# Search for the biaxial strain in its plane at which Bi2Te3 (single layer) reaches a target band gap

Which biaxial strain in its plane gives Bi2Te3 (single layer) a band gap of 1.182 eV, within 0.010 eV? This is determined with PBE in GPAW with local orbitals. Geometries come from a prior relaxation with PBEsol. The settings open to calculation are -1, -0.5, 0, +0.5 and +1 %, and no others.

The first run, at 0 %, gives 1.075 eV.

Too low, with no direction known from one run. A second run at +1 % yields 0.966 eV.

By a straight line through the last two runs, the target lies near -0.98 %. At -1 %, the nearest available setting, the result is 1.177 eV.

The result is within the tolerance, and the search stops.